At what biaxial strain in the (001) plane does the strain normal to the plane of Ba2HfRuO6 (P4/mmm) come to 0.6 %, within 0.1 %? To find out, we ran r2SCAN calculations in VASP at several settings. Runs are only possible at the following settings: -1.6, -0.8, +0.8 and +1.6 %.

At +1.6 %, the first calculation yields -1.1 %. Our current value is too low. Physics points the way here: a crystal that is stretched in a plane usually gets thinner across it. Following that, we moved to -0.8 % and obtained 0.6 %. With 0.6 % at -0.8 %, the target of 0.6 % is met, and the search ends after two runs.